### Which of the films with (110) faces has the wanted ionisation energy

I am looking for a crystal among 11 films with (110) faces whose ionisation energy is 6.5 eV, within 0.1 eV. Each candidate is calculated in turn with HSE06@PBE in GPAW. Before these calculations, all structures were relaxed with PBEsol. The band gap of each candidate is known from earlier calculations and is listed below.

```
candidate       crystal structure             film  band gap (eV)
Si(110)                   diamond  9.6 Å, H-capped           1.68
BeSe(110)             zinc blende            7.3 Å           3.43
PbTe(110)               rock salt           18.2 Å           1.09
MgSe(110)             zinc blende           12.6 Å           3.67
BN(110)               zinc blende           14.0 Å           3.98
ZnS(110)              zinc blende           11.4 Å           3.59
PbS(110)                rock salt            4.2 Å           2.43
Cs2InAgF6(110)              Fm-3m            6.4 Å           4.46
BP(110)               zinc blende           11.2 Å           1.00
AlN(110)              zinc blende            6.2 Å           3.73
ZrO2(110)                I4_1/amd            8.5 Å           5.61
```

For films with (110) faces, earlier results suggest that a larger band gap mostly goes with a higher ionisation energy, and the choice of candidates follows this.

1. The first candidate is MgSe(110), and its ionisation energy comes out as 6.9 eV.
2. The result is above the target. I turn to a crystal with a smaller band gap, BeSe(110) (3.43 eV), which gives 6.6 eV.

This is the crystal that was looked for, so the search ends here.